To find the pressure that brings the Fermi velocity of In2Pt (antifluorite) to 11.67 ×10⁵ m/s (tolerance 0.02 ×10⁵ m/s), we ran a series of PBEsol calculations in VASP 6.6.1. Only the settings 0, 1, 2, 3 and 4 GPa are accessible in the present set of runs.

A first calculation at 0 GPa results in 11.37 ×10⁵ m/s.

1 GPa was tried next, because the first run, made at the end of the range of settings, gave a value that was too low and left candidates on one side only. It gave 11.45 ×10⁵ m/s.

The linear estimate from the last two runs is about 3.8 GPa. Choosing the nearest setting, 4 GPa, gives 11.68 ×10⁵ m/s.

No further settings were tried, as this value falls within the tolerance. The search thus required three runs.